**Tuning the density of Mg2Bi (Amm2) by biaxial strain in the (100) plane**

At which biaxial strain in the (100) plane does the density of Mg2Bi (Amm2) come to 5.519 g/cm³, within 0.008 g/cm³? We answer this with PBEsol calculations in VASP. Runs are available at 0, +0.75, +1.5 and +2.25 % and at no other setting.

We start at 0 % and obtain 5.668 g/cm³. With the value too high, the study turns to the side that the physics favours, because stretching a crystal usually lowers its density. It runs +0.75 % and obtains 5.618 g/cm³. Drawing a straight line through the last two results places the target near +2.24 %. We take +2.25 %, the nearest setting we can use, and obtain 5.518 g/cm³. The value is close enough to the target, so the search concludes after three runs.

The table below lists every run described above, in the order we carry them out.

```
strain (%)  density (g/cm³)
0                     5.668
0.75                  5.618
2.25                  5.518
```